Our goal is a crystal with a longitudinal speed of sound of 5.2 km/s, within 0.1 km/s, among 9 crystals that contain germanium. With PET-OMat-S in UPET 0.3.1, we calculate one candidate at a time until we find one.

To guide the choice, the table below lists the mean atomic mass of each candidate, which is already known.

| candidate | structure | mean atomic mass (u) |
|---|---|---|
| Ta2NbGe6 | C222 | 99.0 |
| ZrCo6SiGe5 | P6mm | 64.3 |
| Ni2Ge3 | P-3m1 | 67.1 |
| Ti3V3Si2Ge | P-62m | 47.2 |
| CoGe | CsCl type | 65.8 |
| IrGeP | Pmn2_1 | 98.6 |
| Gd2AgGe2 | P4/mbm | 113.5 |
| Ge3Pb | Cmcm | 106.3 |
| V3Co3Si2GeSn | Pm | 57.7 |

Among crystals that contain germanium, earlier results show that the longitudinal speed of sound is mostly lower when the mean atomic mass is higher, which gives us a sensible order in which to test the candidates.

The calculation for IrGeP, our first candidate, yields 5.4 km/s. Too high. A crystal with a higher mean atomic mass should bring us closer, so we try Ge3Pb with 106.3 u, which gives 3.5 km/s. From the last two results, a linear estimate gives a mean atomic mass of roughly 99.4 u. Among the candidates left, Ta2NbGe6 is nearest with 99.0 u. The result is 5.2 km/s. That makes this crystal the one sought, and no further candidates need to be checked.